The task for Sr3BiN (Pm-3m) is to find the uniaxial strain along y that brings its volume per atom to 27.97 Å³, within 0.05 Å³, using PBEsol calculations in the unnamed code. Of all possible settings, only -2.27, 0, +0.69 and +1.09 % can be used in a run.

Starting point 0 % yields 27.65 Å³.

With the value too low and the fact that stretching a crystal usually gives it more volume, +0.69 % is the next setting to run. It yields 27.84 Å³.

A straight line through the last two runs reaches the target near +1.16 %. The nearest available setting is +1.09 %, which gives 27.96 Å³.

This meets the tolerance. Search finished.

The table below collects every run so far, in order of execution.

```
strain (%)  volume per atom (Å³)
0                          27.65
0.69                       27.84
1.09                       27.96
```